## On the choice of pressure that gives Al3Ga4As6P (R3m) a desired mean nearest-neighbour distance

The question here is at which pressure the mean nearest-neighbour distance of Al3Ga4As6P (R3m) reaches 2.420 Å, within 0.003 Å, and calculations with PBE+D4 in CP2K 2026.2 are used to answer it. Only the settings 0, 1.5, 3 and 6 GPa are open to calculation, which means that the value in question has to be located within this fixed set.

The search opens with a run at 0 GPa, which gives 2.435 Å. It is known that pressure usually brings the atoms closer together. With the current value too high, this fixes the side on which the search must continue, and the run with 3 GPa returned 2.405 Å. On a linear estimate based on the last two runs the target lies at roughly 1.5 GPa. Of the settings available, 1.5 GPa comes closest, and there the result is 2.419 Å. The result falls within the tolerance of the target, and the search is complete after three runs.